We wish to determine the pressure for which LiV4BiO12 (P-1) has a minimum direct gap of 1.40 eV, allowing a tolerance of 0.02 eV. Each trial is a calculation with PBEsol, carried out in VASP. Runs may be carried out at 0, 2.5, 5, 7.5 and 10 GPa, and at no other settings.

We begin at 0 GPa, which yields 1.51 eV. The first run was made at the extreme setting, and the value obtained is too high. Only settings on one side remain, so 5 GPa is taken next. It gives 1.31 eV.

From a linear estimate based on the last two runs, the target should be reached at about 2.8 GPa. The run at 2.5 GPa, the nearest possible setting, gives 1.39 eV. This agrees with the target within the tolerance, and the search concludes.